## A crystal with a given density among crystals with the Heusler structure that contain tin

Among 12 crystals with the Heusler structure that contain tin, we look for one with a density of 3.5 g/cm³, to within 0.3 g/cm³. Candidates are calculated one after another with PBE in GPAW 26.7.0. For all candidates, the mean atomic mass is known in advance:

```
candidate  mean atomic mass (u)
Li2MgSn                      39
Mn2WSn                      103
VCo2Sn                       72
MgInSn2                      94
CoRu2Sn                      95
FeRu2Sn                      94
Li2SnPb                      85
InSn2Sb                     118
LiPd2Sn                      85
Li2LaSn                      68
AuPt2Sn                     176
Ni2RuSn                      84
```

The choice of candidate rests on a trend from earlier results for crystals with the Heusler structure that contain tin. Those with a higher mean atomic mass mostly show a higher density. We start with CoRu2Sn and obtain 10.6 g/cm³. Above the target: the next choice is Li2MgSn, with a lower mean atomic mass of 39 u, giving 3.5 g/cm³. This is the crystal sought. It was found after two runs.